Using PET-OMat-S+D3(BJ) in UPET, the substitution energy of 11 zinc-doped crystals that contain oxygen is calculated one candidate at a time until one lies within 0.09 eV of 1.44 eV. Values of the distance to the site's neighbours for all candidates were available from earlier calculations and are collected below.

| candidate | crystal structure | defect | mean distance to neighbours (Å) |
|---|---|---|---|
| LiAlO2 | P4_12_12 | Zn-doped, cell of 32 atoms | 2.03 |
| GaInO3 | R32 | Zn-doped, cell of 40 atoms | 2.19 |
| Al3InO6 | R3 | Zn-doped, cell of 40 atoms | 2.18 |
| ScInSi2O7 | C2 | Zn-doped, cell of 44 atoms | 2.17 |
| TaInO4 | P2/c | Zn-doped, cell of 24 atoms | 2.15 |
| SiO2 | P4_2/mnm | Zn-doped, cell of 24 atoms | 1.96 |
| In2O3 | R-3c | Zn-doped, cell of 30 atoms | 2.17 |
| GaAgO2 | Pna2_1 | Zn-doped, cell of 32 atoms | 1.96 |
| Sc2AlGaO6 | R3 | Zn-doped, cell of 40 atoms | 2.14 |
| Li7TaO6 | R3 | Zn-doped, cell of 28 atoms | 2.01 |
| LaGaO3 | R-3c | Zn-doped, cell of 30 atoms | 2.06 |

The choice is guided by earlier results for zinc-doped crystals that contain oxygen, in which a larger distance to the site's neighbours mostly coincides with a lower substitution energy.

1. A first calculation for Zn-doped SiO2 gives 8.06 eV.
2. This lies above the target. With its larger distance to the site's neighbours of 2.19 Å, Zn-doped GaInO3 is calculated next and gives 1.47 eV.

This result lies within the tolerance, so this crystal is the one looked for.